### Finding the number of layers that gives MoTe2 (P6_3/mmc) a chosen ionisation energy

We look for the number of layers that brings the ionisation energy of MoTe2 (P6_3/mmc) to 5.105 eV within 0.006 eV, calculating with optB88-vdW in SIESTA. The geometries come from a prior relaxation with rev-vdW-DF2, a method other than the one used for the properties. Calculations are available only at the following settings: 1, 2, 3 and 4 layers.

At 3 layers, the starting point, the calculation gives 4.995 eV. This is too low. One run does not show which way to move, so a second run is made at 4 layers. It gives 4.981 eV. The last step went the wrong way, so the next run is at 2 layers, on the other side. It gives 5.046 eV. The last step went the right way but not far enough, so the next run is at 1 layer, further on. It gives 5.101 eV. The result lies close enough to the target of 5.105 eV, and the search stops after four runs.